Screening crystals of four elements by formation energy

Of 13 crystals of four elements, we looked for one with a formation energy of −0.46 eV/atom to within 0.04 eV/atom, calculating the formation energy with PBEsol in VASP for one candidate at a time. Earlier calculations had given the mean nearest-neighbour distance for every candidate, as listed below.

| candidate | mean nearest-neighbour distance (Å) |
|---|---|
| GeSn4Te3S2 (I4mm) | 2.847 |
| GeSnPb2S6 (Amm2) | 2.390 |
| NiCuAgSn (Pm) | 2.650 |
| YAlB2N4 (P3m1) | 1.714 |
| PdIr3Si3Ge (Pm) | 2.416 |
| Mg4TeSe2S (I-42m) | 2.527 |
| Ga2InBiSb2 (P3m1) | 2.688 |
| AlIn4As4P (Imm2) | 2.539 |
| Ga2In5As6P (R3m) | 2.545 |
| Al3GaAs2P2 (R3m) | 2.389 |
| Cd4SnSe3S2 (R-3m) | 2.775 |
| HfTa2Nb3C6 (Cm) | 2.222 |
| Ta3Nb2VN6 (P31m) | 2.033 |

For crystals of four elements, a larger mean nearest-neighbour distance had mostly come with a higher formation energy in earlier results, so the search followed that trend.

1. First, GeSn4Te3S2 was calculated and gave −0.27 eV/atom.
2. The value exceeded the target, so we moved to a smaller mean nearest-neighbour distance and took Ga2InBiSb2 (2.688 Å), which gave −0.04 eV/atom.
3. Contrary to the rule of thumb, Ga2InBiSb2 took the result further from the target. The mean nearest-neighbour distance alone did not decide the outcome, and we continued. To bring the value down, we picked Al3GaAs2P2, with a smaller mean nearest-neighbour distance of 2.389 Å, and obtained −0.46 eV/atom.

This was the crystal the search had been looking for, found after three runs.